The task was to identify which of 11 crystals that contain bismuth has a shear modulus of 29 GPa within 2 GPa. The shear modulus was computed successively for individual candidates with PBE in VASP.

Earlier calculations provide the formation energy for all candidates, as summarised below.

```
candidate          structure  formation energy (eV/atom)
LaPtBi          half-Heusler                     -1.0451
La4BiSb                 I4mm                     -0.8327
CsLi6BiO6               R-3m                     -1.6885
Al4BiP3                 Amm2                     -0.3542
LaAl2BiO6             P4/mmm                     -2.6669
Bi3Sb5                   R3m                     -0.0021
AlGaBiP                 Pmm2                     -0.1266
TaBi2SbO8               Immm                     -1.6665
NiBi2                   C2/m                     -0.0474
Zr2Rh2BiSb               R3m                     -0.8545
TiBiO3      cubic perovskite                     -1.9798
```

For crystals that contain bismuth, earlier results indicate that the shear modulus is mostly lower where the formation energy is higher. The search made use of this relation.

The calculation for TaBi2SbO8, taken first, gives 59 GPa.

As the result exceeds the target, we turned to a crystal with a higher formation energy, namely Zr2Rh2BiSb (-0.8545 eV/atom), which yields 57 GPa.

Since the result is too high, Bi3Sb5, whose formation energy is higher at -0.0021 eV/atom, was calculated next, giving 20 GPa.

Fitting a straight line to the last two points, the target corresponds to a formation energy near -0.2094 eV/atom. AlGaBiP, at -0.1266 eV/atom, is the nearest candidate left and yields 29 GPa.

With the tolerance met, this crystal is identified as the one sought.